FeNi3B2 (Fmm2): biaxial strain in the (100) plane required for a given maximum atomic spin moment

Calculations with PBEsol in SIESTA are used to find the biaxial strain in the (100) plane at which the maximum atomic spin moment of FeNi3B2 (Fmm2) equals 1.98 μB to within 0.01 μB. Prior to these calculations, all structures had been relaxed with PBE. Only -0.75, 0, +0.75 and +1.5 % are available as settings for the runs.

Run 1 at +0.75 %: 2.04 μB. The result lies above the target. A second run at 0 % is made to find the direction and yields 1.98 μB. That meets the target of 1.98 μB within the set tolerance, so no further runs are needed.